The aim was to find the pressure for which the lattice parameter c of Ti2TaNbN4 (P2/m) equals 5.253 Å to within 0.003 Å. To this end, vdW-DF-cx calculations were run with SIESTA 5.4.2. Only the settings 0, 4, 8 and 12 GPa can be used for the runs.

A first calculation was made at 0 GPa, yielding 5.320 Å. So far the result is too high. It is known that pressure usually shortens the lattice parameters. Accordingly, 8 GPa is chosen as the next setting, and 5.275 Å is obtained.

According to a straight line through the last two runs, the target lies at about 11.9 GPa. The closest setting available, 12 GPa, gave 5.255 Å. The target of 5.253 Å is thus met within the tolerance, and the search is ended after three runs.